For Cd3Cu2P10 (R3m) I wanted the strain along [1-100] under uniaxial stress at which the transverse strain reaches 0.19 %, within 0.03 %. I searched for it with PBE calculations in CP2K. The settings are limited to -1, -0.5, +0.5 and +1 %, so any run has to use one of them.

I began with a run at +0.5 % and got -0.11 %. At this point the result was too low. It is known that a crystal that is stretched in one direction usually shrinks across it, and that told me which side to search on. The next setting was -1 %, with a result of 0.26 %.

A straight line through the last two runs reaches the target at about -0.72 %. The nearest setting available is -0.5 %, and it gave 0.13 %. No setting met the tolerance. The target of 0.19 % lies between the results for -1 % and -0.5 %, which are neighbouring settings, but neither result is close enough. The closer of the two is -0.5 %, at 0.13 %. A straight line between the two results reaches the target at about -0.73 %.